Task: find the share of Sb replaced by P that gives GaInSb2 (P-4m2) a mean nearest-neighbour distance of 2.467 Å, within 0.010 Å. The answer comes from PET-MAD-S 1.6 calculations done in UPET. Only 0, 25, 50, 75 and 100 % are possible as settings for the runs.

At 50 %, the first value is 2.511 Å. That is too high. One run does not show which way to go, so a second run is made at 100 %. It gives 2.425 Å. By a linear estimate from the last two runs, the target lies at about 76 %. The next run uses the nearest setting, 75 %, and gives 2.464 Å. That meets the target within the tolerance, so the search finishes with three runs.